At which strain along [11-20] under uniaxial stress does the volume per atom of Ti (hcp) reach 17.092 Å³, within 0.006 Å³? I answer this with TM calculations in VASP. I can run calculations only at the following settings: -1, -0.5, 0, +0.5 and +1 %.

The first run, at 0 %, gives 17.140 Å³.

My current result is too high, and stretching a crystal usually gives it more volume. I therefore chose −0.5 % and obtained 17.089 Å³. This meets the target within the tolerance, which ends the search after two runs.